Selection from crystals that contain cobalt for a given Sommerfeld coefficient

Which of 13 crystals that contain cobalt has a Sommerfeld coefficient of 6.152 mJ/(K²·mol of atoms), within 0.400 mJ/(K²·mol of atoms)? Sommerfeld coefficient is calculated one candidate at a time with PBEsol+DMFT in w2dynamics. All structures had been relaxed with PBEsol before these calculations. DMFT describes the paramagnet at 600 K. The maximum instantaneous d-shell moment of each candidate is known from earlier calculations.

```
candidate   structure  max. instantaneous moment of a d shell (μB)
CaCoNiSn2       I-4m2                                          1.5
MnCo           P4/mmm                                          2.3
Fe5Co           P-62m                                          1.9
CoRu5Sn6         C2/m                                          1.6
Co3Ni5           P2/m                                          1.7
FeCo8          I4/mmm                                          2.3
Ti2Al5Co       P4/mmm                                          1.6
MgCo2Si       Heusler                                          1.3
TiCo2Sn       Heusler                                          1.6
TiNb2Co4Ag       R-3m                                          1.7
CoNiPt4        P4/mmm                                          1.8
TiCo        CsCl type                                          1.6
CaCo2O6         P-31m                                          2.0
```

In earlier results for crystals that contain cobalt, the Sommerfeld coefficient is mostly larger when the maximum instantaneous d-shell moment is larger. This is used to pick candidates.

The first candidate, MnCo, gives 9.060 mJ/(K²·mol of atoms).

The result is too high, so CaCo2O6 follows, its maximum instantaneous d-shell moment smaller at 2.0 μB. Result 9.583 mJ/(K²·mol of atoms).

Against the rule of thumb, CaCo2O6 lies further from the target. Maximum instantaneous d-shell moment is not the whole story. Continuing. To bring the result down, CoNiPt4 was tried, having a smaller maximum instantaneous d-shell moment of 1.8 μB. It gives 11.407 mJ/(K²·mol of atoms).

Contrary to the guide, CoNiPt4 is further off. Maximum instantaneous d-shell moment alone does not set the result. Continuing. To bring the result down, CaCoNiSn2 was tried, having a smaller maximum instantaneous d-shell moment of 1.5 μB. It gives 3.681 mJ/(K²·mol of atoms).

The value lies below the target, and a candidate with a larger maximum instantaneous d-shell moment is taken: CoRu5Sn6 (1.6 μB), which gives 6.120 mJ/(K²·mol of atoms).

This crystal lies within tolerance of the target, and the search is complete.